### Worked exercise: finding the biaxial strain in the (001) plane that gives CoNi3Si2Ge2 (Pm) a chosen volume per atom

The volume per atom of CoNi3Si2Ge2 (Pm) depends on the biaxial strain in the (001) plane. We look for the biaxial strain in the (001) plane at which it equals 12.961 Å³, within 0.020 Å³. All runs use PET-OMat-S in UPET. The calculations are limited to the settings 0, +0.75, +1.5 and +2.25 %.

We begin at +1.5 %. The result is 12.930 Å³.

The value so far is too low. We know that stretching a crystal usually gives it more volume. This tells us which side to search. The next setting is +2.25 %, and it gives 13.007 Å³. No available setting meets the tolerance. The target 12.961 Å³ falls between the results for +1.5 % and +2.25 %, which are neighbours. We report +1.5 % as the closest, giving 12.930 Å³. Linear interpolation puts the target near +1.80 %.